Which of 11 crystals of two elements has a formation energy of −1.05 eV/atom, to within 0.08 eV/atom? To find out, the formation energy is calculated for one candidate at a time with SOGGA11 in VASP 6.6.1. Each candidate comes with a known mean atomic mass, listed here:

<table>
<tr><th>candidate</th><th>structure</th><th>mean atomic mass (u)</th></tr>
<tr><td>Si2Ge</td><td>I4_1/amd</td><td>42.93</td></tr>
<tr><td>Hf3P4</td><td>C2/m</td><td>94.20</td></tr>
<tr><td>HfN</td><td>rock salt</td><td>96.25</td></tr>
<tr><td>Pd2B</td><td>I4/mcm</td><td>74.55</td></tr>
<tr><td>TaMo7</td><td>P4/mmm</td><td>106.57</td></tr>
<tr><td>Mo3P2</td><td>P4/mbm</td><td>69.96</td></tr>
<tr><td>HfN</td><td>NiAs type</td><td>96.25</td></tr>
<tr><td>Si2C</td><td>I4_1/amd</td><td>22.73</td></tr>
<tr><td>VMo7</td><td>P4/mmm</td><td>90.32</td></tr>
<tr><td>Al2Mo3</td><td>P4/mbm</td><td>68.36</td></tr>
<tr><td>Ga2Mo3</td><td>P4/mbm</td><td>85.46</td></tr>
</table>

Looking at earlier results for crystals of two elements, a higher mean atomic mass generally comes with a lower formation energy. This trend, limited to crystals of two elements, shapes the search. We start with Hf3P4, which gives −1.24 eV/atom. The result falls short, pointing to a crystal with a lower mean atomic mass. We take Ga2Mo3, at 85.46 u, and obtain 0.14 eV/atom. A straight line through the last two points suggests a mean atomic mass near 93.00 u. Of those left, VMo7 (90.32 u) comes closest, and yields −0.07 eV/atom. The search ends here without a match. Judging by the results so far and the rule that steered the search, the crystal we are after should have a mean atomic mass between 90.32 u and 94.20 u, yet none of the candidates still untried falls in that window. The nearest result came from Hf3P4, at −1.24 eV/atom.